# Effect of biaxial strain in the (100) plane on the density of YSc2In2N5 (Immm)

Goal: find the biaxial strain in the (100) plane at which YSc2In2N5 (Immm) has a density of 6.10 g/cm³, within 0.02 g/cm³. We use MACE-MPA-0 calculations in MACE 0.3.16. Values are available at -2, -1, 0, +1 and +2 %. Other settings have no entries.

The first run, at -2 %, gives 6.38 g/cm³. The last value was too high. It is known that stretching a crystal usually lowers its density. The next run therefore uses 0 %, and the result is 6.19 g/cm³. A straight line through the last two runs reaches the target at about +0.9 %. The nearest available setting is +1 %. It gives 6.10 g/cm³. The result is within the tolerance, so no further run is needed.